Calculations with PBE, run in Quantum ESPRESSO, are used to find the pressure at which MgZnO2 (P3m1) has a volume per atom of 11.44 Å³ to within 0.04 Å³. Only the following settings can be calculated: 0, 2.5, 5, 7.5 and 10 GPa.

The first run, at 0 GPa, gives 12.26 Å³. So far the value is too high. It is known that pressure lowers the volume per atom. Accordingly, 2.5 GPa is tried next and gives 12.03 Å³. A linear estimate from the last two runs puts the target near 8.9 GPa. The closest setting available, 10 GPa, gives 11.43 Å³. The result is close enough to the target, and no further runs are needed.